The aim is a crystal with a density of states near the Fermi level of 0.891 states/eV per atom, within 0.020 states/eV per atom, chosen from 9 crystals of space group Pmm2 that contain platinum. Candidates are calculated one by one with PBE in the unnamed code.

Each candidate comes with a known mean atomic mass, given in this table.

| candidate | mean atomic mass (u) |
|---|---|
| MnFe2Pt | 90 |
| CuAuPtRu | 139 |
| MnNi2Pt | 92 |
| MnCuAuPt | 128 |
| Pt2SiGe | 123 |
| Pt3Ru5 | 136 |
| FeCuAuPt | 128 |
| CoCuAuPt | 129 |
| NiCuAuPt | 129 |

Among crystals of space group Pmm2 that contain platinum, a higher mean atomic mass has mostly gone with a higher density of states near the Fermi level in earlier results, so I let that steer the search. To begin, I calculate FeCuAuPt and obtain a density of states near the Fermi level of 0.697 states/eV per atom. Since the value lies below the target, I choose a crystal with a higher mean atomic mass. This is CuAuPtRu (139 u), which gives 1.093 states/eV per atom. From a linear estimate based on the last two results, the target should lie near a mean atomic mass of 133 u. The closest remaining candidate is Pt3Ru5 (136 u). It gives 1.197 states/eV per atom. This goes against the rule of thumb: Pt3Ru5 takes me further from the target. So the mean atomic mass is not the whole story, and I keep going. Since the value lies above the target, I choose a crystal with a lower mean atomic mass. This is CoCuAuPt (129 u), which gives 0.905 states/eV per atom. That is within the tolerance, so this is the crystal I was looking for.